Selecting from crystals that contain lithium by their formation energies

Which of 12 crystals that contain lithium has a formation energy of −0.838 eV/atom, within 0.080 eV/atom? To find out, the formation energy is calculated with PBE in the unnamed plane-wave code for one candidate at a time. Each candidate has a mean nearest-neighbour distance known from earlier calculations. These values appear in the following table.

```
candidate	structure	mean nearest-neighbour distance (Å)
NaLiAg2O2	C2/c	2.11
LiZrNbCo	Pmm2	2.60
Li5In3O4	P2	1.89
LiAl3	Cu3Au type	2.85
Li4Ge2Se5S	P1	2.41
Li2CdSiS4	I-4	2.28
CsLiMoO4	F-43m	2.05
Li2TaVO6	R-3	1.92
LiInSnO4	Pmc2_1	2.02
LiAl	Fd-3m	2.75
Li2AuF5	Cmcm	1.88
LiInTeO	Pmm2	2.32
```

Earlier results for crystals that contain lithium show that those with a larger mean nearest-neighbour distance mostly have a higher formation energy. This trend guides the choice of candidates.

The search starts with Li2TaVO6. Its formation energy is −2.433 eV/atom. Being too low, the value points to a larger mean nearest-neighbour distance. Accordingly, LiZrNbCo (2.60 Å) is calculated next, giving 0.162 eV/atom. Fitting a straight line to the last two results gives about 2.34 Å as the mean nearest-neighbour distance for the target. With 2.32 Å, LiInTeO is the nearest candidate left, and it comes out at −0.933 eV/atom. Since the value falls short of the target, the search moves to Li4Ge2Se5S, whose mean nearest-neighbour distance of 2.41 Å is larger. Its result is −0.802 eV/atom. With this result inside the tolerance, the search among the crystals stops here.